# On the strain along [1-100] under uniaxial stress required for a chosen uniaxial stress in Co3NiSi4 (R3)

We determine the strain along [1-100] under uniaxial stress at which the uniaxial stress of Co3NiSi4 (R3) reaches 5.59 GPa to within 0.60 GPa, using SevenNet-0 calculations in SevenNet 0.13.0. Runs are available exclusively at -3, -1.5, +1.5 and +3 %, and no intermediate settings were examined.

The search begins at −3 %, where the value is −6.88 GPa. The present value is too low. Because more stretching needs more tensile stress, the appropriate next setting is +1.5 %, and this yields 2.95 GPa. From a linear estimate through the last two points, the target should lie at roughly +2.7 %. At +3 %, the closest available setting, we obtain 5.68 GPa. This value meets the target within the tolerance, and no further calculations are required.